Worked solution: matching the volume per atom of Zn2SeS (P-4m2) by choice of biaxial strain in the (001) plane

I search for the biaxial strain in the (001) plane at which the volume per atom of Zn2SeS (P-4m2) comes to 22.19 Å³, accepting a deviation of 0.03 Å³. Each run is a PBE calculation in VASP 6.6.1. Runs are only possible at 0, +1, +2 and +3 %.

A first run at 0 % yields 21.84 Å³. With the value too low, I use the fact that stretching a crystal usually gives it more volume and pick +1 % next. This gives 22.03 Å³. A linear estimate from the last two runs puts the target at about +1.8 %. I use the nearest setting, +2 %, and obtain 22.20 Å³. With this I have met the target of 22.19 Å³ after three runs.